For H4C8N (P-1) I look for the pressure that brings the minimum direct gap to 1.26 eV within 0.01 eV. The runs are LDA calculations done in GPAW 26.7.0. Before these calculations I relaxed the crystal structures with a different method, r2SCAN+D3(BJ). Calculations can be done at 0, 1, 2 and 3 GPa and at no other settings.

At 0 GPa the result is 1.45 eV. I began at an extreme setting, and the value came out too high. That leaves the settings on a single side, and of these I take 2 GPa next. The result is 1.26 eV. With this value inside the tolerance, the search is complete after two runs.